Finding a target effective electron mass within crystals of three elements

One candidate at a time, LDA calculations in PySCF give the effective electron mass of 11 crystals of three elements until one reaches 0.280 mₑ, within 0.007 mₑ. Geometries were taken from PBEsol relaxations done before these calculations. Below, the minimum direct gap of each candidate, taken from earlier calculations.

| candidate | structure | minimum direct gap (eV) |
|---|---|---|
| Al4As3P | Pmm2 | 1.376 |
| K3IO | Pm-3m | 0.999 |
| CsBaI3 | cubic perovskite | 3.329 |
| YAlN2 | P-4m2 | 2.102 |
| TiNiSi | half-Heusler | 1.242 |
| CaHfO3 | cubic perovskite | 3.767 |
| Al2AsP | R3m | 2.082 |
| B3Sb2P | P3m1 | 1.069 |
| BaLiBi | P6_3/mmc | 0.672 |
| AlBN2 | P-4m2 | 2.992 |
| Al2InSb3 | P3m1 | 0.499 |

Among crystals of three elements, those with a larger minimum direct gap mostly have a larger effective electron mass, according to earlier results. The choice follows that.

K3IO comes first, with an effective electron mass of 0.295 mₑ. To bring the value down, the next candidate has a smaller minimum direct gap: BaLiBi (0.672 eV). It returns 0.280 mₑ. With this result, the crystal sought is identified.